At what biaxial strain in the (001) plane does the minimum direct gap of ZnBeTeS (Cm) come to 1.818 eV, within 0.003 eV? This is answered by calculations with PBEsol, carried out in GPAW. Calculations exist at -1.6, -0.8, 0, +0.8 and +1.6 %. Settings in between were not run.

Starting at 0 %, the calculation gives 1.786 eV. The result lies below the target. To learn which way to go, a second run is made at -0.8 %, giving 1.733 eV.

The last two runs define a straight line that meets the target at about +0.48 %. The nearest setting available is +0.8 %, where the calculation gives 1.811 eV. The result came closer to the target but did not reach it, so the search continues to +1.6 %. There the result is 1.819 eV. That lies close enough to the target of 1.818 eV, so no further runs are needed.

Below, the runs described in this section are gathered in one table, kept in the order in which they were made.

| strain (%) | minimum direct gap (eV) |
|---|---|
| 0 | 1.786 |
| -0.8 | 1.733 |
| 0.8 | 1.811 |
| 1.6 | 1.819 |